# Density screening across crystals of space group I222

This section searches 8 crystals of space group I222 for one with a density of 2.56 g/cm³ to within 0.08 g/cm³, calculating the density of each candidate in turn with PBE in SIESTA 5.4.2.

Candidates and their known mean atomic mass:

| candidate | mean atomic mass (u) |
|---|---|
| RbNaO6 | 25.6 |
| Na4VSbAs4 | 56.4 |
| Hf2Ti4SiGeO16 | 37.7 |
| ZrHf4GeO12 | 59.4 |
| Na4NbSbAs4 | 60.6 |
| GaInTe2 | 109.9 |
| GaInSe2 | 85.6 |
| Na4TaSbAs4 | 69.4 |

Trend for crystals of space group I222 from earlier results: higher mean atomic mass, mostly higher density. The search follows this trend.

The search begins with ZrHf4GeO12, for which the calculated density is 4.23 g/cm³.

Since the result exceeds the target, the search turns to Hf2Ti4SiGeO16, whose mean atomic mass is lower, at 37.7 u. Its result is 5.25 g/cm³.

With Hf2Ti4SiGeO16, the result moved away from the target instead of toward it. The mean atomic mass alone does not decide, and the search is continued. Since the result exceeds the target, the search turns to RbNaO6, whose mean atomic mass is lower, at 25.6 u. Its result is 2.57 g/cm³.

This meets the target within the tolerance, and the search among the crystals ends here.